This entry seeks a crystal with a maximum zone-centre phonon frequency without LO shift of 285.26 cm⁻¹, within 4.00 cm⁻¹, among 8 crystals of space group Cm that contain antimony. Each candidate is calculated in turn with MACE-MPA-0, using MACE. For each candidate, the volume per atom has already been calculated. The values are as follows.

| candidate | volume per atom (Å³) |
|---|---|
| Al2GaInSb4 | 31.30 |
| Al5Sb2As2P | 24.99 |
| Ga7SbAs7P | 24.23 |
| Bi2Sb2Te5Se | 34.53 |
| Ga5Sb2As2P | 25.30 |
| In5Sb2As2P | 31.38 |
| NbIn2SbO8 | 14.78 |
| AlGa2In3Sb6 | 32.84 |

Among crystals of space group Cm that contain antimony, a larger volume per atom has mostly gone with a lower maximum zone-centre phonon frequency without LO shift in earlier results, and the choice is guided by this. For In5Sb2As2P, the first candidate, the maximum zone-centre phonon frequency without LO shift comes out at 292.84 cm⁻¹. With the result above the target, AlGa2In3Sb6 follows, having a volume per atom of 32.84 Å³, which is larger. Its result is 282.51 cm⁻¹. The result falls within the tolerance of the target, so this is the crystal being sought.